Finding the biaxial strain in the (11-20) plane that gives Zn7CdTe2S6 (P3m1) a target density

At which biaxial strain in the (11-20) plane does the density of Zn7CdTe2S6 (P3m1) reach 4.60 g/cm³, within 0.01 g/cm³? We answer this with Stillinger-Weber calculations in LAMMPS. The available settings are 0, +0.5, +1 and +1.5 %, and no others can be used for a run.

We start at 0 % and obtain 4.65 g/cm³. The value so far is too high. Since stretching a crystal usually lowers its density, the next run uses +0.5 %, which gives 4.62 g/cm³. A linear estimate from the last two runs puts the target near +0.83 %. We run at +1 %, the closest available setting, and get 4.59 g/cm³. This is close enough to 4.60 g/cm³, so the search is complete after three runs.